A worked example: screening crystals of three elements by effective electron mass

The task is to pick, from 12 crystals of three elements, a crystal whose effective electron mass is 0.46 mₑ, give or take 0.02 mₑ. Each candidate is calculated in turn with PBEsol+D3(BJ)-ATM, using the unnamed code.

Before we begin, it helps to look at the minimum direct gap of each candidate. The values come from earlier calculations and are shown below.

| candidate | structure | minimum direct gap (eV) |
|---|---|---|
| ZrTiO4 | I-4m2 | 2.565 |
| ZrGeO4 | I-4m2 | 3.485 |
| YAlO3 | I4/mcm | 3.627 |
| CuScO2 | R-3m | 2.176 |
| Al2AsP | P3m1 | 1.872 |
| Al3AsP2 | P3m1 | 2.396 |
| GaInS2 | P-6m2 | 1.062 |
| CaMg2Bi2 | P-3m1 | 0.679 |
| GeSiC2 | P-6m2 | 1.483 |
| YAlO3 | cubic perovskite | 3.420 |
| YAlO3 | Imma | 4.360 |
| SiCO4 | Cmmm | 2.313 |

Among crystals of three elements, a larger minimum direct gap mostly goes together with a larger effective electron mass, as earlier results show. This gives us a useful hint for choosing the next candidate.

To begin, we calculate Al3AsP2 and obtain an effective electron mass of 0.31 mₑ.

Too low, so next comes YAlO3 (cubic perovskite) with a larger minimum direct gap of 3.420 eV, giving 0.44 mₑ.

That is within the tolerance, which means we have found the crystal we wanted.